## Exercise: finding a wanted volume per atom among crystals of space group R3m

We are given 11 crystals of space group R3m. We look for one whose volume per atom equals 13.5 Å³ to within 0.7 Å³. Each candidate is calculated separately with PBEsol in VASP. The mean atomic mass of each candidate is already known. It is listed below.

```
candidate    mean atomic mass (u)
CdCu4S5                     52.69
AlB4As4N                    38.39
Cd2Pb3SeS4                 105.36
Hg4Te2SeS                  146.07
TiMoN2                      42.96
AsTe3                      114.43
SrZrPd2Bi2                 134.94
Ga2Sb2As3P                  79.84
CoCuSeO                     54.36
TlCdSbS                    117.65
Si3Sn2Pb2C3                 77.21
```

Earlier results for crystals of space group R3m show a trend. Those with a higher mean atomic mass mostly have a larger volume per atom. We use this to guide the choice.

We start with Cd2Pb3SeS4. The calculation gives 23.7 Å³. Too high. Next comes CdCu4S5, with a lower mean atomic mass of 52.69 u. It yields 18.2 Å³. The last result lies above the target. We pick AlB4As4N, since its mean atomic mass of 38.39 u is lower. Its result is 13.2 Å³. This lies within the tolerance. The search therefore stops at this crystal.